# Screening crystals that contain nitrogen for a chosen value of the Debye temperature

The question here is which of 10 crystals that contain nitrogen has a Debye temperature of 362.1 K, within 30.0 K. The Debye temperature is calculated for one candidate at a time with LDA in CP2K 2026.2. Already known for all candidates, the mean atomic mass is collected in the table below.

\begin{tabular}{lr}
\hline
candidate & mean atomic mass (u) \\
\hline
Sc2InN3 (P-3m1) & 41.13 \\
Sc3AlN4 (Pm-3m) & 27.23 \\
BN (wurtzite) & 12.41 \\
B4AsN3 (P-43m) & 20.02 \\
TiVCN (P4/mmm) & 31.21 \\
InBAsN (P3m1) & 53.64 \\
InN (rock salt) & 64.41 \\
Ca6SnBiN2 (Fm-3m) & 59.62 \\
GaN (wurtzite) & 41.87 \\
Si3N4 (Fd-3m) & 20.04 \\
\hline
\end{tabular}

For crystals that contain nitrogen, earlier results indicate that a higher mean atomic mass usually comes with a lower Debye temperature. The search uses this as a guide.

For Sc3AlN4, the first candidate, the Debye temperature comes out as 958.9 K. With the value too high, InBAsN follows, having a higher mean atomic mass of 53.64 u. It gives 458.6 K. According to a linear estimate from the last two results, the target lies at a mean atomic mass of about 58.73 u. Among those left, Ca6SnBiN2 is nearest (59.62 u) and gives 378.5 K. Since the result is close enough to the target of 362.1 K, this is the crystal sought, found after three runs.